Search over pressure for Cs2Ge2I3Br3 (Pmmm). Target mean nearest-neighbour distance: 3.09 Å ± 0.01 Å. Method PBE, program GPAW. The grid of settings is fixed at 0, 0.5, 1 and 1.5 GPa, so every run has to use one of these.

Starting at 1 GPa: 3.07 Å. As pressure usually brings the atoms closer together, a value that is too low calls for a step toward 0.5 GPa. That run gives 3.09 Å. That meets the target of 3.09 Å within tolerance. Search closed after two runs.